The question was at which biaxial strain in the (001) plane the strain normal to the plane of Bi3SbTe6 (R3m) reaches −0.570 %, within 0.100 %. It was answered by calculations with PBE+D3(BJ) in VASP 6.6.1. The settings at which runs are possible are limited to -1, -0.5, +0.5 and +1 %.

A value of −1.088 % was obtained from the first run, at +1 %. Because the result so far was too low and a crystal that is stretched in a plane usually gets thinner across it, +0.5 % was chosen next. It gave −0.522 %. The target of −0.570 % is met within the tolerance, so no further runs were needed.